The aim is to determine the biaxial strain in the (10-10) plane for which BaO (NiAs type) attains a minimum direct gap of 3.84 eV, within a tolerance of 0.01 eV. The calculations are carried out in VASP 6.6.1 with HSE06. Calculations are available only at the following settings: -3, -2, -1 and 0 %.

The search begins at 0 %, where the result is 3.87 eV. At the extreme setting used first, the value was too high. This leaves only the settings on one side to be tried. The run at −2 % gives 3.80 eV. The straight line defined by the last two runs meets the target at approximately −0.9 %. The next run is therefore made at −1 %, the nearest available setting, giving 3.84 eV. With this result inside the tolerance, the search is complete after three runs.